**Finding the biaxial strain in the (001) plane that gives In2AsN (Pmn2_1) a chosen mean nearest-neighbour distance**

We seek the biaxial strain in the (001) plane at which In2AsN (Pmn2_1) has a mean nearest-neighbour distance of 2.324 Å, to within 0.001 Å, and we use PBE in VASP 6.6.1 to find it. The setting must come from the list 0, +1.2, +2.4 and +3.6 %, as these are the only values at which a run is possible.

At 0 %, the starting point, the calculation yields 2.313 Å. So far the value is too low. Given that stretching a crystal usually moves its atoms apart, the search turns to +2.4 %, where the calculation yields 2.331 Å. From a linear estimate through the last two points, the target lies at about +1.5 %. At +1.2 %, the closest available setting, the calculation gives 2.324 Å. With this value inside the tolerance, the search stops. It takes three runs in all.